Among 12 crystals of space group P2, we seek a crystal whose Young's modulus equals 223.61 GPa to within 8.00 GPa. Candidates are calculated one after the other with SevenNet-0+D3(BJ), using SevenNet.

From earlier calculations, the mean nearest-neighbour distance of the candidates is as follows.

```
candidate    mean nearest-neighbour distance (Å)
SiSn3O8                                     1.91
YScTa2O8                                    1.98
TiSi3Sn2O12                                 1.70
HfSnCl8                                     2.40
TiSiO4                                      1.68
ZrTiCl8                                     2.34
YScTaNbO8                                   1.98
ZrHfI8                                      2.79
ZrHfCl8                                     2.40
Si3SnO8                                     1.79
SnSiO4                                      1.72
TaNbGa2O8                                   1.94
```

Among crystals of space group P2, a larger mean nearest-neighbour distance has mostly gone with a lower Young's modulus in earlier results, and the choice is made accordingly.

Starting with Si3SnO8, one obtains 322.29 GPa.

This is too high, so a crystal with a larger mean nearest-neighbour distance is taken next: YScTa2O8, with a mean nearest-neighbour distance of 1.98 Å. It gives 137.56 GPa.

Joining the two most recent results by a straight line indicates a mean nearest-neighbour distance of about 1.89 Å. Among those left, SiSn3O8 (1.91 Å) lies nearest and gives 226.81 GPa.

The crystal thus meets the target of 223.61 GPa, and no further candidate is examined.